From 13 carbon-doped crystals that contain boron, a crystal is to be identified whose change in volume per atom is -0.660 %, within 0.040 %. The change in volume per atom is obtained one candidate at a time from PET-OMAD-S calculations in UPET 0.3.1. The distance to the site's neighbours of each candidate is known from earlier calculations and is listed below.

\begin{tabular}{lrrr}
\hline
candidate & crystal structure & defect & mean distance to neighbours (Å) \\
\hline
RuB2 & Pmmn & C-doped, cell of 24 atoms & 1.761 \\
ScRh3B & Pm-3m & C-doped, cell of 35 atoms & 2.005 \\
WB2 & P6\_3/mmc & C-doped, cell of 24 atoms & 1.746 \\
B4PN3 & Pmm2 & C-doped, cell of 32 atoms & 1.628 \\
LaRu3B2 & P6/mmm & C-doped, cell of 36 atoms & 2.146 \\
ReB2 & P6\_3/mmc & C-doped, cell of 24 atoms & 1.777 \\
Ni2B & I4/mcm & C-doped, cell of 24 atoms & 2.109 \\
V5SiB2 & I4/mcm & C-doped, cell of 32 atoms & 1.890 \\
InB2As2P & P3m1 & C-doped, cell of 24 atoms & 2.128 \\
CrB & Cmcm & C-doped, cell of 24 atoms & 1.729 \\
MoB2 & R-3m & C-doped, cell of 24 atoms & 1.771 \\
B6As & R-3m & C-doped, cell of 28 atoms & 1.768 \\
HfB2 & P6/mmm & C-doped, cell of 24 atoms & 1.765 \\
\hline
\end{tabular}

Among carbon-doped crystals that contain boron, a larger distance to the site's neighbours has in earlier results mostly gone with a larger change in volume per atom, and the search is guided accordingly. Starting with C-doped WB2, the calculated change in volume per atom is -0.842 %. To raise the result, the search moves to a larger distance to the site's neighbours: C-doped ReB2, with 1.777 Å, gives -0.637 %. This lies within the tolerance, and the crystal is accordingly the one sought.